Using SevenNet 0.13.0 with SevenNet-l3i5, a series of runs for ZrHf (WC type) was made to locate the biaxial strain in the (0001) plane that gives a mean nearest-neighbour distance of 3.153 Å to within 0.003 Å. Only the settings 0, +1, +2 and +3 % were accessible in the calculations.

The search begins at 0 %, where the result is 3.164 Å.
The first run was made at one end of the available range, and its result was too high. Only settings on one side of it therefore remain, and the next run uses +1 %, which gives 3.147 Å.
Although 3.153 Å falls between the results for the neighbouring settings 0 % and +1 %, neither comes within the tolerance. Of the two, +1 % is closer, giving 3.147 Å. Interpolating linearly between them places the target at about +0.6 %.